The aim is to find the pressure that gives CdPbTeSe (Amm2) a mean nearest-neighbour distance of 2.8268 Å, to within 0.0010 Å. We run calculations with PBEsol in VASP to find it. The runs are limited to 0, 2, 4 and 8 GPa.

The first run is at 0 GPa. It gives 2.8294 Å. The result was too high, so the setting had to change. From physics, pressure usually brings the atoms closer together. This points to 4 GPa, which gave 2.8165 Å. The target falls between the runs at 0 GPa and 4 GPa. The next run is at 2 GPa, in between. It gives 2.8232 Å. 0 GPa and 2 GPa are neighbouring settings. Their results enclose the target of 2.8268 Å. Still, both miss the tolerance. The nearer result is for 0 GPa, at 2.8294 Å. A straight line between them meets the target at about 0.8 GPa.